I search for the strain along [110] under uniaxial stress that gives MgAl2O4 (spinel) a maximum zone-centre phonon frequency without LO shift of 736.6 cm⁻¹ (tolerance 0.7 cm⁻¹), calculating with PBEsol in the unnamed plane-wave code. The settings available to me are -1, 0, +1 and +2 %, and no others.

Starting point: 0 %, giving 741.9 cm⁻¹. The value is above the target, but one point is not enough to know which way to go. At +1 % I get 738.0 cm⁻¹. The value moved toward the target without reaching it, so I continue to +2 % and get 734.3 cm⁻¹. No setting reaches 736.6 cm⁻¹ within the tolerance. The neighbouring settings +1 % and +2 % give results on either side of it, but neither is close enough. The closest is +1 %, at 738.0 cm⁻¹. A straight line between the two results reaches 736.6 cm⁻¹ at about +1.4 %.